**Pressure as a control parameter for the density of V2Ni (antifluorite)**

For V2Ni (antifluorite), the pressure required to bring the density to 6.6 g/cm³, within 0.1 g/cm³, was established by a series of PBE calculations with GPAW. Only the settings 0, 3, 6 and 12 GPa could be sampled in the calculations.

A first run at 0 GPa gave 6.1 g/cm³. The value obtained so far was too low. Since pressure raises the density, the search moved to 6 GPa, which gave 6.3 g/cm³. From a straight line through the two most recent points, the target is expected at about 15.0 GPa. The run at 12 GPa, the nearest available setting, yielded 6.5 g/cm³. This is within the tolerance, and the search was therefore ended.

The table below gives all of the preceding runs, arranged in the order of their execution.

| pressure (GPa) | density (g/cm³) |
|---|---|
| 0 | 6.1 |
| 6 | 6.3 |
| 12 | 6.5 |